**Finding the biaxial strain in the (0001) plane that gives Co3RuSi4 (R3) a target density**

The aim of this search is to find the biaxial strain in the (0001) plane at which the density of Co3RuSi4 (R3) reaches 6.835 g/cm³, within 0.010 g/cm³. Each run is a PBE calculation in VASP. The set of settings for which runs can be carried out is fixed to 0, +1, +2 and +3 %.

A first run is made at 0 %. It gives 7.002 g/cm³.

So far the value is too high. It is known that stretching a crystal usually lowers its density, and this points to +2 % as the next setting. The run there returns 6.835 g/cm³.

The search is complete after two runs, because this value is within the tolerance.